Picking from bismuth-doped crystals by change in volume per atom

I look for a change in volume per atom of 3.9 %, within 0.1 %, among 10 bismuth-doped crystals. The calculations are done with PBEsol in the unnamed code, one crystal at a time.

For each candidate the distance to the site's neighbours is already available from earlier calculations. I list them here.

```
candidate   crystal structure                                                               defect  mean distance to neighbours (Å)
ZnCd3HgSe5                 Cm                                           Bi-doped, cell of 40 atoms                           2.7798
SiS2                    I-42d                                           Bi-doped, cell of 48 atoms                           2.5877
Mg2CdHgTe4               P3m1                                           Bi-doped, cell of 32 atoms                           3.0646
Ga4SnSb2Se              I-42m                                           Bi-doped, cell of 40 atoms                           2.7073
Zn3HgS4                 P-4m2  Bi-doped, +1.2% biaxial strain in the (001) plane, cell of 32 atoms                           2.6166
CuAgHgSnS4                I-4                                           Bi-doped, cell of 32 atoms                           2.6348
Pt2SiGe                P2_1/m                                           Bi-doped, cell of 32 atoms                           2.8417
MgO2                     Pa-3                                           Bi-doped, cell of 48 atoms                           2.3445
AlCuHg2S4                 I-4                                           Bi-doped, cell of 40 atoms                           2.7470
TiNi4SiO8               F-43m                                           Bi-doped, cell of 28 atoms                           2.3005
```

Earlier results tell me that, for bismuth-doped crystals, the change in volume per atom mostly goes down when the distance to the site's neighbours goes up. This guides which candidate I try next.

The first candidate is Bi-doped Zn3HgS4. It gives 2.6 %.

The value falls short, so I look for a smaller distance to the site's neighbours and pick Bi-doped MgO2, at 2.3445 Å. Its result is 3.9 %.

With 3.9 %, Bi-doped MgO2 meets the target. I needed two runs to get there.